Finding which of the 13 crystals of space group Pmm2 that contain arsenic has a minimum optical phonon frequency of 53 cm⁻¹, within 2 cm⁻¹, meant calculating the candidates one after the other, which I did with PET-OMAD-S in UPET. The table below lists the mean nearest-neighbour distance of each candidate, taken from earlier calculations.

```
candidate    mean nearest-neighbour distance (Å)
AlIn3Sb3As                                  2.70
AlGa3Sb2As2                                 2.52
GaInSbAs                                    2.58
Al4SbAsP2                                   2.43
InBAsP                                      2.18
B4SbAs2P                                    2.03
In4SbAs2P                                   2.62
In7BAs8                                     2.49
BaCaAsI                                     2.96
GaInAsP                                     2.45
Ga4SbAs2P                                   2.43
Al4SbAs2P                                   2.44
HfNb2MoAs4                                  2.60
```

In earlier results for crystals of space group Pmm2 that contain arsenic, the ones with a larger mean nearest-neighbour distance mostly have a lower minimum optical phonon frequency, so I picked candidates with that in mind.

For Al4SbAs2P, the first one I calculated, the result was 65 cm⁻¹. That is too high, so next I took a crystal with a larger mean nearest-neighbour distance: AlGa3Sb2As2, whose mean nearest-neighbour distance is 2.52 Å. It gave 53 cm⁻¹. This is therefore the crystal the search was meant to find, reached after two runs.